# Searching crystals of space group P3m1 for a specified lattice parameter a

Which of 13 crystals of space group P3m1 has a lattice parameter a of 3.76 Å, within 0.03 Å, is determined by calculating the lattice parameter a of one candidate at a time with r2SCAN+D4 in the unnamed plane-wave code.

For each candidate, the mean atomic mass is known in advance. The values are as follows.

| candidate | mean atomic mass (u) |
|---|---|
| Al2GaAs2P | 50.75 |
| GaIn2N3 | 56.90 |
| Al2GaBiAs2 | 80.42 |
| Zn4SeS3 | 54.58 |
| Ga3InS4 | 56.53 |
| In3P2N | 70.07 |
| In6AsPN4 | 70.90 |
| Al6AsPN4 | 26.98 |
| Ga3InTe4 | 104.30 |
| GaCuO2 | 41.32 |
| Ga3InSe4 | 79.98 |
| GaAlAs2 | 61.64 |
| Cd5HgTe4Se2 | 119.25 |

Earlier results show that for crystals of space group P3m1 the lattice parameter a is mostly larger when the mean atomic mass is higher. The choice of candidates follows this trend.

Ga3InSe4 is calculated first. Its lattice parameter a is 3.82 Å. This is above the target, so a crystal with a lower mean atomic mass is taken next: In6AsPN4, with a mean atomic mass of 70.90 u. It gives 3.74 Å. With this result the target of 3.76 Å is met within the tolerance, and the search among the crystals ends here.